Question: at which pressure does the heat capacity at 300 K of LiCu2Si (Heusler) reach 20.87 J/(K·mol of atoms), within 0.08 J/(K·mol of atoms)? Calculations with PBEsol in Quantum ESPRESSO 7.5 are used to answer it. Runs are available only at 0, 5, 10, 15 and 20 GPa.

At 10 GPa, the starting point, the result is 21.50 J/(K·mol of atoms). A second point is needed to find the direction, as the value is too high. At 5 GPa it is 21.93 J/(K·mol of atoms). A straight line through the last two runs reaches the target at about 17.3 GPa. The nearest available setting is 15 GPa, which gives 21.16 J/(K·mol of atoms). From the last two points, a linear estimate places the target at about 18.8 GPa. The run at 20 GPa, the closest setting, returns 20.83 J/(K·mol of atoms). The result meets the target (20.87 J/(K·mol of atoms)) within tolerance. Search complete.

For reference, the runs are tabulated here in the sequence in which they were carried out.

| pressure (GPa) | isobaric heat capacity at 300 K (J/(K·mol of atoms)) |
|---|---|
| 10 | 21.50 |
| 5 | 21.93 |
| 15 | 21.16 |
| 20 | 20.83 |